This section searches 9 crystals of four elements for a mean nearest-neighbour distance of 1.7096 Å, within 0.0200 Å. Each candidate is calculated in turn with PET-OMat-S in UPET 0.3.1. Each candidate appears below with its known mean atomic mass.

| candidate | structure | mean atomic mass (u) |
|---|---|---|
| Mg5Zn3Se7S | R3m | 56.4 |
| AlIn3AsP3 | P3m1 | 67.4 |
| Zr2HfTiN4 | P2/m | 58.1 |
| TiTaWC3 | Imm2 | 74.8 |
| HfTiSi2O8 | I-4m2 | 34.2 |
| Zr2HfNbSi4 | Pmm2 | 70.8 |
| ZrTi3Si4Ge4 | C222 | 53.1 |
| MgCo3Ni3Sn6 | Cmm2 | 83.8 |
| CdSn2Pb3Se6 | Cmmm | 120.4 |

Within crystals of four elements, the mean nearest-neighbour distance is mostly larger where the mean atomic mass is higher. This rule from earlier results directs the search.

A first calculation for ZrTi3Si4Ge4 yields a mean nearest-neighbour distance of 2.6125 Å. The value is above the target. The next candidate should have a lower mean atomic mass. HfTiSi2O8 has 34.2 u, and it gives 1.7092 Å. This value is close enough to the target. No further crystal is checked.